From 14 crystals of space group R3 that contain oxygen, a crystal is to be identified whose volume per atom is 13.3 Å³, within 0.1 Å³. The volume per atom is obtained one candidate at a time from vdW-DF-C09 calculations in SIESTA.

The candidates are listed below together with their known mean atomic mass.

```
candidate  mean atomic mass (u)
Li2TaNbO6                 38.37
ScAlBi2O6                 58.59
Zn2HgO3                   63.22
LiPb2BiO6                 72.63
V2CuHO6                   26.24
Li2TaSbO6                 41.26
NaV2HO6                   22.19
LaYScAlO6                 39.57
ScAlIn2O6                 39.76
Na2TaNbO6                 41.58
Na2NbBiO6                 44.39
KV2HO6                    23.80
NaLiNb2O6                 31.17
LaLuAl2O6                 46.38
```

The choice is guided by earlier results for crystals of space group R3 that contain oxygen: where the mean atomic mass is higher, the volume per atom is mostly larger as well.

The search begins with Li2TaNbO6. Its volume per atom is calculated to be 10.6 Å³.

As the value falls short of the target, the next candidate should have a higher mean atomic mass. This is Zn2HgO3, at 63.22 u, which gives 13.5 Å³.

The last two results suggest, by a linear estimate, a mean atomic mass of about 61.51 u. ScAlBi2O6 is closest among those left, at 58.59 u. It yields 13.2 Å³.

The search is thus complete: this crystal meets the requirement within the tolerance.